### Locating the target longitudinal speed of sound in a screen of crystals that contain sulfur

We look for a crystal among 10 crystals that contain sulfur with a longitudinal speed of sound of 3.248 km/s, to within 0.060 km/s. Each run covers one candidate, with PET-MAD-S 1.6 in UPET. The candidates and their known mean atomic masses are listed below.

| candidate | structure | mean atomic mass (u) |
|---|---|---|
| Mg3Zn6Cd3Se4S8 | Cm | 57.3 |
| CdS | zinc blende | 72.2 |
| Mg4Ga2Ag2Se7S | Pm | 64.8 |
| PtReTe2S2 | Imm2 | 116.8 |
| MgZn5Te5S | P3m1 | 85.1 |
| Y4P2S3 | P-43m | 57.1 |
| Hf4Te3SeS4 | R3m | 108.7 |
| Ag10P2S8ICl3 | Cm | 67.9 |
| Zn2AlAgSe2S2 | Fmm2 | 61.0 |
| Zn7Se3S4 | R3m | 58.8 |

For crystals that contain sulfur, earlier results link a higher mean atomic mass mostly to a lower longitudinal speed of sound. The next candidate is chosen accordingly.

1. Mg3Zn6Cd3Se4S8 comes first and gives 4.667 km/s.
2. Above target. The next candidate, Hf4Te3SeS4, has a higher mean atomic mass of 108.7 u and gives 3.290 km/s.

With the target, 3.248 km/s, met, this is the crystal sought. The search ends after two runs.